At what biaxial strain in the (0001) plane does the density of InN (wurtzite) reach 6.48 g/cm³, within 0.01 g/cm³? Calculations with LAK in VASP answer this. Only -0.75, 0, +0.75 and +1.5 % can be used as settings.

The first run, at -0.75 %, gives 6.66 g/cm³. So far the result is too high. Since stretching a crystal usually lowers its density, the search moves to 0 %. The value there is 6.59 g/cm³.

A linear estimate from the last two runs puts the target near +1.18 %. The run is made at +1.5 %, the closest available setting. The result is 6.48 g/cm³. This is within the tolerance of the target. The search ends.